**Locating a wanted elastic constant C44 among crystals that contain nitrogen**

Here the question is which of 8 crystals that contain nitrogen reaches an elastic constant C44 of 66.16 GPa, within 6.00 GPa. We answer it by calculating one candidate after another with PET-OMat-S in UPET 0.3.1.

Earlier calculations give the formation energy of each candidate, as the table below lists.

| candidate | structure | formation energy (eV/atom) |
|---|---|---|
| Sc3InN4 | P4/mmm | -1.384 |
| ZrNb4AlN6 | P3m1 | -1.090 |
| TiWN | P3m1 | -0.811 |
| ZrTa4N5 | P-6m2 | -1.255 |
| ScAl2InN4 | R3m | -0.934 |
| SnPbSbN | P3m1 | 0.203 |
| NaTiBrN | R3m | -1.032 |
| La3InN | Pm-3m | -0.913 |

Earlier results for crystals that contain nitrogen show that those with a higher formation energy mostly have a lower elastic constant C44, and this guides the choice of the next candidate.

We begin with La3InN and obtain 38.89 GPa. The result falls short of the target. We turn to a crystal with a lower formation energy, ZrNb4AlN6 with -1.090 eV/atom, and obtain 160.77 GPa. A linear estimate calls for a formation energy of about -0.953 eV/atom. The nearest candidate still untried is ScAl2InN4, at -0.934 eV/atom, and its result is 107.96 GPa. After three runs, the search ends without a match. The results so far and the guiding rule place the wanted crystal at a formation energy between -0.934 eV/atom and -0.913 eV/atom, yet none of the untried candidates falls in that range. The closest result belongs to La3InN, at 38.89 GPa.